**Search among crystals that contain selenium for a chosen minimum direct gap**

The question here is which of 8 crystals that contain selenium has a minimum direct gap of 0.88 eV, within 0.03 eV. The minimum direct gap was calculated with PBEsol in FLEUR, for one candidate at a time. We did not relax the structures again. They had already been relaxed with r2SCAN+D3(BJ). Before the search, the mean atomic mass of each candidate was already available. It is listed below.

```
candidate	structure	mean atomic mass (u)
In2TeSe	P-3m1	109.05
GaSe	P6_3/mmc	74.35
Bi2Se3	R-3m	130.97
HfPtSe2S2	P3m1	99.27
ScInSe3	P3m1	79.34
BiSbTeSe2	R3m	123.26
Mo2Se3S	P3m1	76.81
Ga4In4Se7S	P3m1	82.69
```

For crystals that contain selenium, earlier results indicate that the minimum direct gap is mostly smaller where the mean atomic mass is higher. The choice of candidates follows this trend.

1. Starting with BiSbTeSe2, we obtain a minimum direct gap of 0.42 eV.
2. Since the result is too low, we moved to a lower mean atomic mass and calculated In2TeSe (109.05 u), obtaining 0.15 eV.
3. The rule of thumb fails for In2TeSe, whose result lies further from the target. The mean atomic mass alone does not determine the outcome, so we proceed with further candidates. Since the result is too low, we moved to a lower mean atomic mass and calculated GaSe (74.35 u), obtaining 0.87 eV.

With this result, the crystal is identified after three runs.